The search seeks, among 10 crystals of space group R-3m, one with a transverse speed of sound of 2.6 km/s to within 0.2 km/s, calculating each candidate in turn with PBEsol in VASP 6.6.1. Earlier calculations provide the mean nearest-neighbour distance for every candidate, as shown below.

```
candidate  mean nearest-neighbour distance (Å)
CsLaSe2                                  3.155
B6Sb                                     1.811
RbLuTe2                                  3.165
ZrAlC2                                   2.230
CaPbF4                                   2.387
Hf2Al3Ir                                 2.715
YScIn2N4                                 2.314
SnPbTe2                                  3.168
RbBiTe2                                  3.263
Al4C3                                    1.966
```

Earlier results for crystals of space group R-3m show that those with a larger mean nearest-neighbour distance mostly have a lower transverse speed of sound, which guides the choice of candidates. Calculation begins with RbBiTe2, whose transverse speed of sound is 1.6 km/s. To raise the result, Hf2Al3Ir, with a smaller mean nearest-neighbour distance of 2.715 Å, is calculated next: 3.1 km/s. The value is too high. RbLuTe2 is calculated next, because its mean nearest-neighbour distance of 3.165 Å is larger. The result is 1.8 km/s. Too low, so the search turns to a smaller mean nearest-neighbour distance, choosing CsLaSe2 (3.155 Å), which gives 1.9 km/s. The results so far and the search rule place the sought crystal at a mean nearest-neighbour distance between 2.715 Å and 3.155 Å, but none of the remaining candidates falls in this range. The closest result, 3.1 km/s, was obtained for Hf2Al3Ir.